The task was to find a crystal with a density of 3.811 g/cm³, within 0.200 g/cm³, among 10 crystals that contain silicon. Calculations used r2SCAN in VASP 6.6.1, one crystal after another.

The table below lists the known mean atomic mass of each candidate.

```json
[
  {"candidate": "NbVSi", "structure": "P3m1", "mean atomic mass (u)": 57.31},
  {"candidate": "SiGe3", "structure": "P-6m2", "mean atomic mass (u)": 61.49},
  {"candidate": "TiSi", "structure": "R-3m", "mean atomic mass (u)": 37.98},
  {"candidate": "CoNiSiGe", "structure": "Pmm2", "mean atomic mass (u)": 54.59},
  {"candidate": "ZrWSi2", "structure": "Pmmm", "mean atomic mass (u)": 82.81},
  {"candidate": "WSi2", "structure": "P6_422", "mean atomic mass (u)": 80.00},
  {"candidate": "VSiC2", "structure": "P3m1", "mean atomic mass (u)": 25.76},
  {"candidate": "Si7Sn3C2", "structure": "Cm", "mean atomic mass (u)": 48.06},
  {"candidate": "Zn2Si2SbAsP2", "structure": "P1", "mean atomic mass (u)": 55.70},
  {"candidate": "MgZnSi2O6", "structure": "C2/c", "mean atomic mass (u)": 24.18}
]
```

We relied on a trend seen in crystals that contain silicon. Where the mean atomic mass was higher, the density was mostly higher too. The next candidate was picked on that basis. A first calculation on TiSi gave a density of 4.219 g/cm³. Above the target. A crystal with a lower mean atomic mass was needed. We took VSiC2 (25.76 u), which gave 3.945 g/cm³. The crystal matched the target. We stopped here.